The task was to find, among 16 crystals that contain nitrogen, one whose minimum direct gap was 2.4 eV within 0.1 eV. Candidates were calculated one at a time with rev-vdW-DF2 in CP2K 2026.2. The geometries used here came from an earlier relaxation with PBE.

For guidance, the mean atomic mass was already available for every candidate, as listed.

```
candidate    structure  mean atomic mass (u)
Ge2SiN4             Pm                 32.77
ScGaInN3         P-3m1                 45.25
TaInN2F2         P-4m2                 60.30
BaNa2MgPNO8         P3                 27.18
ScAl2InN4         R-3m                 33.72
YScInN3          P-3m1                 48.45
Al4Ga3BN8           Pm                 27.50
Hf3Ge3N8            R3                 61.82
ScAl2GaN4           Pm                 28.08
YAl4N5            R-3m                 26.69
ScAlInN3         P-3m1                 38.13
AlBN2              R3m                 16.45
ScBN2           Pna2_1                 20.95
LuTaN2F2         P-4m2                 70.32
ZnSnN2          Pna2_1                 53.03
Ga4P3N           P-4m2                 48.23
```

The choice was guided by earlier results for crystals that contain nitrogen: a higher mean atomic mass mostly went with a smaller minimum direct gap. The minimum direct gap of AlBN2, the first candidate, was 3.9 eV. The result was above the target, so ScAlInN3 came next, at a higher mean atomic mass of 38.13 u. It gave 1.4 eV. The linear estimate pointed to a mean atomic mass of about 29.46 u. Among the remaining candidates, ScAl2GaN4 was nearest with 28.08 u, and it gave 2.9 eV. Following a straight line through the last two points to a mean atomic mass of about 31.43 u, we chose Ge2SiN4 (32.77 u). The result was 2.8 eV. Since the result was too high, we chose ScAl2InN4, with a higher mean atomic mass of 33.72 u. It gave 2.3 eV. This was the crystal the search had been looking for, found after five runs.